For Mo2SeS3 (single layer), I searched for the share of S replaced by Te that gives a lattice parameter a of 3.4501 Å within 0.0200 Å, using Stillinger-Weber in LAMMPS. Only 0, 16.7, 66.7, 83.3 and 100 % can be run, and nothing in between.

A first run at 66.7 % yields 3.4081 Å.

Below the target, and one run cannot tell which way to move. At 16.7 %: 3.2297 Å.

A straight-line estimate through the last two runs gives about 78 %. Running the nearest setting, 83.3 %, yields 3.4530 Å.

The target was 3.4501 Å, and this result is within the tolerance, which ends the search.